The pressure required for Zn3Cd3SeS5 (Pmm2) to have a volume per atom of 17.242 Å³, within a tolerance of 0.100 Å³, is found through a series of PET-MAD-S 1.6 calculations in UPET. Runs can be carried out at 0, 4, 8 and 12 GPa, and at no other setting.

The opening run is made at 0 GPa and gives 18.687 Å³. The value obtained so far is too high. Since pressure lowers the volume per atom, the next run uses 4 GPa, which gives 17.897 Å³. The last two runs, joined by a straight line, point to roughly 7.3 GPa. At 8 GPa, the closest setting that can be used, the result is 17.259 Å³. After three runs, the search ends at 8 GPa, where the value of 17.259 Å³ meets the target.